### Searching crystals of space group C2 for a chosen density

Which of 15 crystals of space group C2 has a density of 5.6 g/cm³, within 0.1 g/cm³? We calculate the density with MACE-MPA-0+D3(BJ) in MACE, one candidate at a time. The following table shows the known mean atomic mass of each candidate.

```
candidate      mean atomic mass (u)
Al3InHg2Te8                     116
AuSbP2Se6                        85
GeC3O8                           20
MgSc4HfIn2O12                    40
Li3Al2GaS6                       28
SiSn2PbO8                        50
AgSbP2Se6                        77
CuSbP2Se6                        72
LaYNb2O8                         45
K2BiSbO4                         59
LaScSi2O7                        32
YScHf2O7                         55
Y2ScCu2AgO6                      46
As4S3O3                          44
LaAlSi2O7                        30
```

Earlier results for crystals of space group C2 show that those with a higher mean atomic mass mostly have a higher density. We use this to guide the choice of the next candidate. A first calculation for LaAlSi2O7 gives 4.3 g/cm³. Too low. The next choice is K2BiSbO4, with a higher mean atomic mass of 59 u, and it yields 5.3 g/cm³. The linear estimate from the last two results is a mean atomic mass of about 68 u. The closest remaining candidate is CuSbP2Se6, with 72 u, and it yields 4.9 g/cm³. The result for CuSbP2Se6 went the wrong way, despite the rule of thumb. The mean atomic mass alone does not settle the question, so we keep searching. Since the result is below the target, we look for a higher mean atomic mass. AuSbP2Se6, at 85 u, gives 5.5 g/cm³. That is close enough to 5.6 g/cm³, and the search among the crystals is complete.